### Finding the share of Sb replaced by As that gives AlGa4Sb5 (Imm2) a chosen lattice parameter b

The task is to find the share of Sb replaced by As at which the lattice parameter b of AlGa4Sb5 (Imm2) reaches 21.7099 Å, within 0.0800 Å. Calculations with r2SCAN in GPAW answer it. Settings are fixed in advance. They are 0, 40, 60, 80 and 100 %, and runs are possible at these only.

The opening run uses 80 %. It yields 20.4010 Å. The value is below the target. One run does not show which way to go. So a second run is made at 60 %, giving 20.7103 Å. Right direction, too small a step. The search continues at 40 %. It gives 21.0170 Å. The last step closed part of the gap. Going further, to 0 %, gives 21.6845 Å. This lies within the tolerance. The search took four runs.